The task is to locate the biaxial strain in the (0001) plane for which the maximum zone-centre phonon frequency without LO shift of BiTeCl (P6_3mc) equals 189.8 cm⁻¹, with a tolerance of 0.6 cm⁻¹. All runs use PBE+D3(BJ) in VASP 6.6.1. Because the runs were restricted to -1, 0, +1 and +2 %, intermediate settings are not considered here.

A first calculation is made at 0 % and gives 193.8 cm⁻¹. This is above the target, and a single run does not show in which direction to move, so a second run is made at −1 %. It gives 197.4 cm⁻¹. A straight line through the last two runs reaches the target at about +1.1 %. The nearest available setting is +1 %, which gives 189.8 cm⁻¹. In total three runs were needed, as this result falls within the tolerance.